### Finding a target minimum direct gap among crystals that contain antimony

The search covers 15 crystals that contain antimony and looks for a minimum direct gap of 2.2 eV ± 0.1 eV. Each candidate gets its own PBEsol calculation in GPAW. Each candidate already has a calculated formation energy. The values are these:

```
candidate          structure  formation energy (eV/atom)
LuScNi2Sb2               R3m                      -0.930
Al8SbAs6P               Pmm2                      -0.394
TaV2SbO10                 P4                      -2.181
Sc3SbTe5Se                Cm                      -0.952
Rb2LuYMg8Sb8            C2/m                      -0.545
Al5In3Sb4As2P2            Cm                      -0.200
Na3SbS3                  R3c                      -0.888
BSbO4                    I-4                      -1.678
Ca2SbBr                P-6m2                      -1.325
Al3Ga2InSb6               Pm                      -0.111
Al2GaInSbAs3            P2_1                      -0.263
KSnSb                 P6_3mc                      -0.329
YNiSb           half-Heusler                      -0.961
Al5SbAs4                Imm2                      -0.356
InBSbP                   R3m                       0.112
```

Earlier results for crystals that contain antimony show a trend: as the formation energy grows, the minimum direct gap mostly falls. This trend steers the choice of the next candidate.

The search begins with Sc3SbTe5Se, whose minimum direct gap is 0.5 eV.

The value is too low. Next comes TaV2SbO10, with a lower formation energy of -2.181 eV/atom, and it gives 2.2 eV.

That is within the tolerance, so this crystal is the one sought. The search stops here.